# Matching the effective electron mass to a target across crystals of four elements

Among 8 crystals of four elements, which reaches an effective electron mass of 0.153 mₑ to within 0.020 mₑ? PySCF calculations with PBE+D3, one candidate at a time, will tell. Geometries come from an earlier relaxation with PBE. The band gap of each candidate is known from earlier calculations:

```
candidate,structure,band gap (eV)
Zn4Te2SeS,Pm,0.4
SrCaSn2O6,Fm-3m,0.9
Cs2InAuCl6,Pmn2_1,0.9
K2Si2Pb2O7,P-3,2.9
Cd3HgSeS3,Pm,0.5
Cd3HgSe2S2,Pm,0.3
Bi2Sb2Te3Se3,Cm,0.6
Cd4Te2SeS,Pm,0.3
```

The band gap serves as a guide here, since earlier results for crystals of four elements show that a larger band gap mostly comes with a larger effective electron mass.

1. We start with Cd4Te2SeS and obtain 0.054 mₑ.
2. The value falls short of the target, so the next candidate has a larger band gap. Bi2Sb2Te3Se3, at 0.6 eV, gives 0.143 mₑ.

Bi2Sb2Te3Se3 meets the target with 0.143 mₑ, after two runs.